# Finding the thickness of a film with (001) faces at which OsSi (P2_13) reaches a given surface energy

The surface energy of OsSi (P2_13) depends on the thickness of a film with (001) faces. We seek the setting that gives 2.70 J/m², within 0.01 J/m², using calculations with PBE in GPAW 26.7.0. Runs may be carried out at 4.8, 7.2, 9.6 and 12 Å, and at no other settings.

A first calculation at 9.6 Å gives a value of 2.66 J/m². Because the value is too low and its dependence on the setting is not yet known, a second run follows at 12 Å. It gives 2.70 J/m². The result therefore meets the target within the tolerance. In total, two runs were needed.